Target volume per atom for Ti2PN (P4/mmm): search over the pressure

For Ti2PN (P4/mmm), the pressure is to be found at which the volume per atom comes to 12.129 Å³, with a tolerance of 0.040 Å³. The runs are done with PBE in VASP. Runs may be carried out at 0, 3, 6, 9 and 12 GPa, and at no other settings.

The first run is made at 3 GPa, and 12.486 Å³ is obtained. It is known that pressure lowers the volume per atom. With the current value too high, the search was therefore moved to 9 GPa, which gave 12.111 Å³.

Since the tolerance is satisfied, the search stops at this point, after two runs. About 8.71 GPa is obtained by interpolation as the setting for exactly 12.129 Å³.